Biaxial strain in the (0001) plane as a means to set the volume per atom of Co3NiSi8 (R-3m)

For Co3NiSi8 (R-3m), the volume per atom is to reach 13.399 Å³, within 0.030 Å³. The biaxial strain in the (0001) plane needed for this is found with MACE-MPA-0 calculations in MACE. The calculations cover only the settings 0, +1, +2 and +3 %.

The first run, at 0 %, gives 13.053 Å³. So far the value is too low. It is known that stretching a crystal usually gives it more volume. The search therefore moves to +1 %, which gives 13.224 Å³. A straight line through the last two runs reaches the target at about +2.0 %. The nearest setting available is +2 %. It gives 13.405 Å³. This lies close enough to the target of 13.399 Å³. The search stops after three runs.

For reference, the runs are listed below in the order in which they were made.

| strain (%) | volume per atom (Å³) |
|---|---|
| 0 | 13.053 |
| 1 | 13.224 |
| 2 | 13.405 |